Selecting from crystals of space group R-3m by elastic constant C11

Of 11 crystals of space group R-3m, the aim was to identify one with an elastic constant C11 of 158 GPa, to within 20 GPa. The elastic constant C11 was obtained with PET-OMAD-S in UPET, candidate by candidate.

Earlier calculations had provided the volume per atom for every candidate. These values are given in the following table.

| candidate | volume per atom (Å³) |
|---|---|
| CsInS2 | 26.2 |
| Mg7Te6Se | 24.9 |
| NaPt4Sb2 | 19.5 |
| ZrTi6N7 | 9.6 |
| MgGeO2 | 11.2 |
| RbKH2 | 24.2 |
| YScAl2N4 | 10.5 |
| BaGeF6 | 13.8 |
| Hf3Sn3N8 | 13.2 |
| Rb3La2P3 | 43.9 |
| Hf2Ti2VN5 | 10.0 |

Among crystals of space group R-3m, earlier results had shown that a larger volume per atom was mostly accompanied by a lower elastic constant C11. I used this to choose the next candidate.

The first candidate was Hf3Sn3N8, whose elastic constant C11 came out as 336 GPa. This was too high, so a crystal with a larger volume per atom was tried next: RbKH2, with a volume per atom of 24.2 Å³. It gave 24 GPa. The last two results, joined by a straight line, pointed to a volume per atom of about 19.5 Å³. The nearest remaining candidate, NaPt4Sb2 with 19.5 Å³, gave 190 GPa. No candidate was found to meet the requirement. From the computed values and the search rule, the volume per atom of the wanted crystal was expected to lie between 19.5 Å³ and 24.2 Å³. None of the candidates not yet calculated fell there. The best result remained 190 GPa, obtained for NaPt4Sb2, after three runs in total.